This search sought the biaxial strain in the (001) plane giving RbI (CsCl type) a minimum direct gap of 3.61 eV, within 0.01 eV. All runs used PW91 with FLEUR MaX-R8.1. Structure relaxation had been done earlier with PBEsol. Runs were possible only at -2, -1, 0, +1 and +2 %.

At -2 %, the first run gave 3.86 eV. An initial value above the target, obtained at the limit of the range, left settings on only one side to try. Next was -1 %: 3.85 eV. The direction was right, the step too small. The next run, at 0 %, gave 3.83 eV. Since the last step had not gone far enough, the search continued to +1 %, which gave 3.73 eV. From a straight line through the last two points, the target lay at about +2.2 %. A run at the nearest available setting, +2 %, returned 3.62 eV. As this lay within the tolerance, the search stopped here, having used five runs.